Question: which of these 8 crystals that contain mercury reaches a mean nearest-neighbour distance of 2.5792 Å, within 0.0200 Å? We answer it with LAK in VASP 6.6.1, one candidate per run. The table below lists the known mean atomic mass of each candidate.

```
candidate                   mean atomic mass (u)
HgSe (zinc blende)                        139.78
YHg (CsCl type)                           144.75
ZrHgN2 (R-3m)                              79.96
CdHg2Se3 (Cmc2_1)                         125.08
CsHgBr3 (cubic perovskite)                114.64
CdHgSeS (Pmm2)                            106.01
RbHgBr3 (cubic perovskite)                105.15
TlHgBr3 (cubic perovskite)                128.94
```

Which candidate comes next? For crystals that contain mercury, earlier results help. A higher mean atomic mass there mostly means a larger mean nearest-neighbour distance.

The search begins with CsHgBr3, which gives 3.0744 Å. The result is too high. Next comes a crystal with a lower mean atomic mass. We take ZrHgN2 (79.96 u) and get 2.3420 Å. Too low. We move to a higher mean atomic mass and choose RbHgBr3, whose mean atomic mass is 105.15 u. The result is 3.0582 Å. Result of the search: none. The wanted crystal should have a mean atomic mass above 79.96 u and below 105.15 u. This follows from the search rule and the results so far. But no candidate we have not yet tried is in that range. The closest we got was 2.3420 Å, for ZrHgN2.